### Density of Si5Ge4C (I-4m2) as a function of biaxial strain in the (001) plane

Target: density of Si5Ge4C (I-4m2) equal to 3.787 g/cm³ ± 0.007 g/cm³, varying the biaxial strain in the (001) plane. Method: PBE, run in VASP 6.6.1. Runs can be performed at -1, 0, +1 and +2 %, and at no other setting.

At 0 % the calculation yields 3.834 g/cm³.

The current result is too high, and stretching a crystal usually lowers its density. The search therefore moves to +2 %. Result: 3.740 g/cm³.

From the last two runs a linear estimate gives about +1.0 %, so the next run is at +1 %, the nearest setting to it. It returns 3.786 g/cm³.

The deviation from 3.787 g/cm³ is within the tolerance. The search is complete after three runs.